The search runs over 11 crystals that contain zinc. The target Debye temperature is 387 K, within 10 K. One candidate at a time gets a SevenNet-0 calculation in SevenNet 0.13.0.

From earlier calculations, we already know the volume per atom of each candidate. Here they are.

| candidate | structure | volume per atom (Å³) |
|---|---|---|
| Zn3CdO4 | P-43m | 13.48 |
| Mg3ZnS2O2 | Cmmm | 14.09 |
| MgZnTe2 | P4/mmm | 25.49 |
| Zn3In2GeO8 | Cm | 12.28 |
| MnZn4 | Im-3m | 17.31 |
| Zn2InAgSe4 | I-42m | 26.28 |
| Zn2Co3Ni3C2 | R-3m | 10.63 |
| Zn2SnPbAs4 | Ama2 | 27.28 |
| Mg2ZnCd2O5 | Cm | 14.06 |
| Zn2Al3GaO8 | Cm | 10.31 |
| MgZn2CdO4 | Cm | 13.44 |

Here is a rule of thumb for crystals that contain zinc. When the volume per atom is larger, the Debye temperature is mostly lower. Earlier results support this, and we use it to choose.

Take MgZnTe2 first. It gives 230 K. We fell short. So we pick MnZn4, which has a smaller volume per atom of 17.31 Å³. The result is 289 K. Below target. We go to Zn3In2GeO8, with its smaller volume per atom of 12.28 Å³, and get 406 K. Draw a straight line through the last two results. It puts the target at a volume per atom of about 13.10 Å³. Of the crystals left, MgZn2CdO4 comes nearest, at 13.44 Å³. It gives 361 K. Here is where the search ends. The results so far, together with the rule we searched by, put the wanted crystal at a volume per atom between 12.28 Å³ and 13.44 Å³. None of the untried candidates falls in that window. The closest we got was Zn3In2GeO8, at 406 K. That took four runs in total.